At what biaxial strain in the (0001) plane does HfMnO3 (R3c) reach a density of 7.617 g/cm³, within 0.008 g/cm³? Calculations with SevenNet-l3i5 in SevenNet 0.13.0 can answer that, as follows. Runs can be set up at -0.75, 0, +0.75 and +1.5 %, but not at any setting other than these.

The first run, at 0 %, gives 7.571 g/cm³.

So far the result is too low, and because stretching a crystal usually lowers its density, the search moves to −0.75 %. That run gives 7.622 g/cm³. This result is close enough to 7.617 g/cm³, and the search ends after two runs.